Transverse strain of In3CuAs2Se2 (P-4m2) as a function of strain along [110] under uniaxial stress

The runs below seek the strain along [110] under uniaxial stress at which In3CuAs2Se2 (P-4m2) has a transverse strain of -1.1 %, within 0.1 %. All of them were carried out with PBEsol in VASP 6.6.1. Runs can be carried out at -3, -1.5, +1.5 and +3 % and at no other settings.

Starting at -3 %, the value obtained is 1.2 %. The value so far was too high, and since a crystal that is stretched in one direction usually shrinks across it, the search moved to -1.5 %, which gave 0.6 %.

A linear estimate from the last two runs places the target near +2.8 %, so the next run is made at the nearest available setting, +3 %. It yields -1.1 %. As this lies within the tolerance of the target, the search ended at this point.